Problem: determine the pressure that gives ScInN2 (R-3m) a lattice parameter a of 3.2228 Å ± 0.0020 Å. Method: LDA, as run in VASP. Only the settings 0, 2, 4 and 8 GPa can be computed.

Starting at 0 GPa, the calculation gives 3.2272 Å. So far the value is too high. It is known that pressure usually shortens the lattice parameters. The search therefore moves to 4 GPa, with the result 3.2087 Å. Since the target falls between the values at 0 GPa and 4 GPa, the next run is at 2 GPa. It gives 3.2178 Å. The target of 3.2228 Å falls between the results of two adjacent settings, 0 GPa and 2 GPa. Both miss the tolerance. The nearer result belongs to 0 GPa and is 3.2272 Å. On a straight line between the two results, the target is reached at about 0.9 GPa.